At which pressure does the lattice parameter b of AlBN2 (Pmm2) reach 5.6619 Å, within 0.0400 Å? Calculations with r2SCAN+rVV10 in VASP answer the question. Calculations are available only at 0, 2, 4, 6 and 8 GPa.

A first run at 0 GPa yields 6.2516 Å. So far the value is too high. It is known that pressure usually shortens the lattice parameters, and this points to 4 GPa as the next setting. The calculation there gives 5.8024 Å. On a straight line through the last two runs, the target falls at roughly 5.3 GPa. The next run is therefore at 6 GPa, which gives 5.6574 Å. That is close enough to the target of 5.6619 Å, and the search stops here.